Calculations with PET-OMAD-S+D3(BJ) in UPET 0.3.1 show at which pressure the density of LiCuO2 (C2/m) comes to 4.965 g/cm³, within 0.020 g/cm³. We can compute results at 0, 2.5, 5 and 10 GPa, and at no other setting.

The search begins at 0 GPa, with a result of 4.821 g/cm³. The value so far is too low. It is known that pressure raises the density. The next run therefore used 2.5 GPa and gave 4.956 g/cm³. This is close enough to the target of 4.965 g/cm³. The search stops here.